The task is to find a biaxial strain in the (0001) plane for NbMoS4 (P-6m2). At that biaxial strain in the (0001) plane, the mean nearest-neighbour distance should be 2.486 Å, within 0.002 Å. Calculations with GFN1-xTB in tblite 0.8.0 answer this. The settings at which a calculation may be performed are restricted to 0, +1.5, +3 and +4.5 %.

The first run is at 0 %. It gives 2.446 Å. So far the result was too low. It is known that stretching a crystal usually moves its atoms apart. That pointed to +1.5 % as the next setting. The run gave 2.458 Å. A linear estimate from the last two runs points to about +5.0 %. The run at +4.5 % is the nearest possible. Its value is 2.485 Å. This is within the tolerance. The search ends here.